### Finding the biaxial strain in the (001) plane at which Ba2HfTiO6 (P4/mmm) reaches a target volume per atom

The volume per atom of Ba2HfTiO6 (P4/mmm) depends on the biaxial strain in the (001) plane. Using r2SCAN in the unnamed plane-wave code, we search for the setting that brings it to 13.695 Å³, within 0.030 Å³. Only the settings -1.5, -0.75, 0, +0.75 and +1.5 % can be used in the calculations.

Starting at -0.75 %, the value comes out as 13.550 Å³. The value obtained so far is too low. Since stretching a crystal usually gives it more volume, the next run uses 0 %, which gives 13.694 Å³. This agrees with the target of 13.695 Å³ within the tolerance, which concludes the search after two runs.